Which biaxial strain in the (001) plane gives HfTi3O8 (Cm) a volume per atom of 12.87 Å³, within 0.01 Å³? We answer this with PBE calculations in VASP. We treat the settings as a discrete list: -2.25, -1.5, -0.75 and 0 %. A run at any value outside this list is not possible.

Our first setting is −0.75 %. It gives 12.79 Å³. So far the result is too low. We know that stretching a crystal usually gives it more volume. This points us to 0 %, and the run there gives 12.87 Å³. This result meets the target within the tolerance, and the search ends.